We look for the crystal among 10 point defects in crystals that contain phosphorus whose change in volume per atom is 1.973 %, within 0.200 %, and calculate the change in volume per atom of one candidate at a time with LDA in CP2K. The table below collects the distance to the site's neighbours of every candidate, taken from earlier calculations.

```
candidate	crystal structure	defect	mean distance to neighbours (Å)
SiP2	Pa-3	Ge-doped, cell of 24 atoms	2.4576
Al2AsP	Pm	Te-doped, cell of 48 atoms	2.6410
CdP2	Pna2_1	Te-doped, cell of 24 atoms	2.5869
Al3BAs2P2	P3m1	Pb-doped, cell of 32 atoms	2.5451
Al2PBrCl2	P2/m	Zr-doped, cell of 24 atoms	2.5188
CdSnP2	I-42d	Ag-doped, cell of 32 atoms	2.4370
ZnSiP2	I-42d	25% Sn	2.4475
Ga4In3As5P2	R3m	6.67% Te	2.7390
Ti2Pb2P3F3	Pmmm	C-doped, cell of 30 atoms	1.9617
Ga3In2P5	Imm2	As-doped, cell of 30 atoms	2.4381
```

The choice follows a trend from earlier results for point defects in crystals that contain phosphorus: those with a larger distance to the site's neighbours mostly have a larger change in volume per atom.

For the first candidate, C-doped Ti2Pb2P3F3, the calculation gives -2.156 %. That is too low, so the next candidate has a larger distance to the site's neighbours: Ag-doped CdSnP2, at 2.4370 Å. It gives -0.846 %. The value lies below the target, and Ga4In3As5P2 with 6.67% Te, with a larger distance to the site's neighbours of 2.7390 Å, comes next. The calculation yields 1.948 %. With this result, the search has found the crystal it looks for.